## Solving for the biaxial strain in the (010) plane at which GaAlP2 (Cm) reaches a target volume per atom

The biaxial strain in the (010) plane is varied for GaAlP2 (Cm). The aim is a volume per atom of 22.23 Å³, with a tolerance of 0.05 Å³. Tblite computes each run with GFN1-xTB. We can run the calculation at 0, +1, +2 and +3 %, and at no other setting.

We start at 0 %. The result is 21.92 Å³. The value so far is too low. We know that stretching a crystal usually gives it more volume. The next setting is therefore +1 %. It gives 22.22 Å³. That lies within the tolerance. The search took two runs.